# Finding the share of As replaced by P at which Al2SbAs (Pmm2) reaches a target lattice parameter c

At which share of As replaced by P the lattice parameter c of Al2SbAs (Pmm2) comes to 5.745 Å, within 0.007 Å, is settled here by calculations with PBEsol in VASP 6.6.1. Within this work, runs are possible at 0, 33.3, 66.7 and 100 % and at no other settings.

Starting at 0 %, the calculation gives 5.887 Å. A value that is too high at an end of the range leaves just one direction to go. So the search moves to 33.3 %. This run gives 5.837 Å.

The last two runs, joined by a straight line, place the target at about 95 %. At 100 %, the nearest setting to that, the result is 5.749 Å. Since this result is close enough to the target of 5.745 Å, the search ends.